The shear modulus of LuNiSb (half-Heusler) is to be brought to 54.91 GPa, within 0.40 GPa, by adjusting the pressure. All runs use PET-OMAD-S in UPET. Only the settings 0, 2, 4 and 8 GPa are accessible to the calculations.

The search begins at 0 GPa, which gives 54.23 GPa.
An extreme setting was used for the first run, and the resulting value fell short of the target. The remaining settings all lie on one side of it. Of these, 4 GPa came next and gave 58.61 GPa.
Since the target falls between the values at 0 GPa and 4 GPa, the next run is made at 2 GPa, between them, and yields 56.04 GPa.
Between 0 GPa and 2 GPa, two neighbouring settings, the result passes through the target of 54.91 GPa. Neither setting, however, gives a value within the tolerance, so the search finds no match. The nearest value is 54.23 GPa, obtained with 0 GPa. Interpolating linearly gives an estimate of about 0.8 GPa for the target.

The complete record of runs, in the order in which they were made, is as follows.

```
pressure (GPa),shear modulus (GPa)
0,54.23
4,58.61
2,56.04
```